Our search covers 11 crystals of three elements. The target is a formation energy of -2.260 eV/atom with a tolerance of 0.080 eV/atom. Each step is one calculation with PBE+U in VASP 6.6.1.

The mean atomic mass is already known for every candidate. It is listed below.

\begin{tabular}{lrr}
\hline
candidate & structure & mean atomic mass (u) \\
\hline
Er3Ni2O7 & Cmcm & 61 \\
Gd3Cd6Ag2 & Im-3m & 124 \\
V7HgO12 & C2/m & 37 \\
Na14Ni2O9 & P-3 & 23 \\
VI3O9 & P6\_3 & 44 \\
Cd4Co2O7 & Cmce & 52 \\
GdPt2Rh2 & Fddd & 151 \\
Ni3MoF12 & I4/mmm & 31 \\
Mn6InO8 & R-3m & 38 \\
SrMn4O6 & P-4m2 & 37 \\
GdSn3Pb2 & P-42\_1m & 155 \\
\hline
\end{tabular}

Among crystals of three elements, a higher mean atomic mass has mostly gone with a higher formation energy in earlier results. This helps us decide which candidate to try.

Our first calculation is for GdSn3Pb2. The formation energy is 0.234 eV/atom. We are above the target, so the next crystal should have a lower mean atomic mass. Ni3MoF12 fits, with 31 u, and gives -2.276 eV/atom. This is within the tolerance of the target, so this crystal is the one we were looking for.